Here we search among 13 films that contain arsenic for a surface energy of 0.458 J/m². A result within 0.030 J/m² counts as a match. We calculate the candidates one after another with PBEsol in CP2K 2026.2.

Earlier calculations give us the mean nearest-neighbour distance of every candidate. These values are collected in the following table.

```
candidate        crystal structure    film  mean nearest-neighbour distance (Å)
In3Sb2As(100)                I-4m2   6.8 Å                                 2.76
NiAs(11-20)              NiAs type   7.3 Å                                 2.34
CoNiAs2(001)                  Pnnm   9.1 Å                                 2.33
In6SbAs5(010)                   Cm  19.6 Å                                 2.66
AlAs(11-20)               wurtzite   6.1 Å                                 2.46
YScAs2(110)                 P4/mmm   8.4 Å                                 2.76
YAsO4(110)                I4_1/amd   7.5 Å                                 1.82
Hg2As3I(001)                  C2/c  16.6 Å                                 2.60
AlIn2As2P(010)                Imm2  18.7 Å                                 2.50
CdGeAs2(110)                 I-42d   4.2 Å                                 2.45
BaFe2As2(101)               I4/mmm   3.7 Å                                 2.54
GaIn2SbAs2(100)               Imm2   8.8 Å                                 2.57
CoAgAs4(010)                P2_1/c   6.0 Å                                 2.31
```

Among films that contain arsenic, a larger mean nearest-neighbour distance mostly goes together with a lower surface energy, as earlier results show. This gives us a useful hint for choosing the next candidate. The first candidate is Hg2As3I(001). Its surface energy comes out as 0.561 J/m². To bring the value down, a crystal with a larger mean nearest-neighbour distance is needed. In6SbAs5(010), with a mean nearest-neighbour distance of 2.66 Å, gives 0.543 J/m². The result is above the target. Moving to a larger mean nearest-neighbour distance leads to In3Sb2As(100), whose mean nearest-neighbour distance is 2.76 Å. The calculation gives 0.472 J/m². This falls within the tolerance, so the search is complete after three runs, and this crystal is our answer.